Screening crystals that contain nitrogen by density

This search looked for a density of 5.98 g/cm³, within 0.30 g/cm³, among 10 crystals that contain nitrogen. The density was computed candidate by candidate with MACE-MPA-0 in MACE.

Known values of the mean atomic mass for the candidates were as follows.

\begin{tabular}{lrr}
\hline
candidate & structure & mean atomic mass (u) \\
\hline
Ge2N2O & Imm2 & 37.85 \\
ZrWN2 & P-6m2 & 75.77 \\
ScAl3N4 & C2/m & 22.74 \\
Hf3Sn3N8 & R-3m & 71.69 \\
Ti2VW3N6 & Imm2 & 65.19 \\
AlIn3N4 & Pm & 53.43 \\
Ta4Nb2C2N & P1 & 105.29 \\
TaNb2CN2 & Imm2 & 67.80 \\
VW4N5 & I4/m & 85.63 \\
HfMoCN & P-6 & 75.11 \\
\hline
\end{tabular}

Earlier data on crystals that contain nitrogen linked a higher mean atomic mass with a higher density in most cases. This relation, limited to crystals that contain nitrogen, directed the search.

1. The search began with Ta4Nb2C2N, which gave 12.58 g/cm³.
2. Since the value exceeded the target, Ti2VW3N6 was chosen for its lower mean atomic mass of 65.19 u. Its result was 11.28 g/cm³.
3. Above target, so the search moved to a lower mean atomic mass: ScAl3N4 (22.74 u) gave 3.50 g/cm³.
4. From the last two points, a straight line gave about 36.27 u for the mean atomic mass at the target. Ge2N2O, with 37.85 u, was nearest among those left and gave 4.45 g/cm³.
5. The result lay below the target. The next candidate, AlIn3N4, had a higher mean atomic mass (53.43 u) and gave 6.08 g/cm³.

This crystal met the target, so the search stopped here.